### Matching a target effective hole mass within crystals that contain aluminium

Goal: one of 11 crystals that contain aluminium with an effective hole mass of 0.696 mₑ, within 0.090 mₑ. Candidates are calculated singly with PBEsol in ABINIT 10.8.3. Earlier calculations provide the minimum direct gap for all candidates, as follows.

| candidate | minimum direct gap (eV) |
|---|---|
| Al3Ga2InP6 (Cm) | 1.60 |
| Al2GaAs2P (Cm) | 1.50 |
| Al2Ga3AsP4 (Cm) | 1.75 |
| ScAlN2 (P3m1) | 3.09 |
| LiAlO2 (P4_12_12) | 4.60 |
| AlIn2P3 (I-4m2) | 1.24 |
| Al5Ga3N8 (Cm) | 3.18 |
| Al2InN3 (Cc) | 2.04 |
| AlGaIn2O6 (P-6m2) | 2.12 |
| Al3InAs2P2 (P-4m2) | 1.22 |
| BaZrAl2O6 (R32) | 3.12 |

For crystals that contain aluminium, earlier results link a larger minimum direct gap to a larger effective hole mass in most cases. I pick candidates with this in mind. The search begins with Al3InAs2P2. Its effective hole mass is 0.250 mₑ. The result is below the target. Next is Al2Ga3AsP4, with a larger minimum direct gap of 1.75 eV, which gives 0.261 mₑ. Since this falls short, the next candidate should have a larger minimum direct gap. I choose Al2InN3, at 2.04 eV, and get 0.703 mₑ. That matches the target of 0.696 mₑ within the tolerance, and I stop after three runs.